Search among crystals that contain fluorine for a target minimum direct gap

The question is which of 10 crystals that contain fluorine has a minimum direct gap of 4.9 eV, within 0.3 eV. The minimum direct gap is calculated for one candidate at a time with HSE06@PBE in GPAW 26.7.0. The crystal structures had been relaxed with r2SCAN before these calculations. For each candidate, the mean atomic mass is known beforehand. These values are listed here.

| candidate | structure | mean atomic mass (u) |
|---|---|---|
| Ba2NF | R-3m | 77 |
| Cs2SiF6 | Fm-3m | 45 |
| Ba2NF | P-3m1 | 77 |
| PbClF | P4/nmm | 87 |
| Cs2NaYF6 | Fm-3m | 49 |
| In2SnF6 | Fm-3m | 51 |
| NaZnCO3F | P-6m2 | 24 |
| La2Lu2N3F3 | Pm | 73 |
| BaSrF4 | P4/nmm | 50 |
| BeF2 | P6_222 | 16 |

For crystals that contain fluorine, earlier results indicate that the minimum direct gap is mostly smaller when the mean atomic mass is higher. This trend was applied when selecting candidates. A first calculation for BeF2 yields 10.5 eV. The result is above the target. In2SnF6, whose mean atomic mass is higher (51 u), is calculated next, and 4.1 eV is obtained. Too low a value is found, so the search moves to a lower mean atomic mass. For Cs2SiF6, with 45 u, 9.4 eV is obtained. Following a straight line through the last two results, a mean atomic mass of about 50 u should fit. BaSrF4, with 50 u, is the nearest remaining and gives 8.9 eV. Search outcome: no match. According to the guiding rule and the values computed so far, the wanted crystal should have a mean atomic mass in the range 50 u to 51 u. No candidate left untested falls within this range. The closest value, 4.1 eV, was given by In2SnF6.